### Finding the pressure that gives Cu5W (P6_322) a chosen mean nearest-neighbour distance

The mean nearest-neighbour distance of Cu5W (P6_322) is to be brought to 2.505 Å, within 0.003 Å, by choosing the pressure. PET-MAD-S 1.6 calculations in UPET 0.3.1 are used. Runs can be made at 0, 3, 6, 9 and 12 GPa only.

The search starts at 0 GPa. This gives 2.554 Å. The result so far was too high. Since pressure usually brings the atoms closer together, the next run used 3 GPa. It gave 2.540 Å.

The target is still further on. The next run is made at 6 GPa. It gives 2.527 Å. The last two runs define a straight line. It meets the target at about 11.1 GPa. The next run is at 12 GPa, the nearest setting. The result is 2.503 Å. The result lies within the tolerance. No further runs were needed.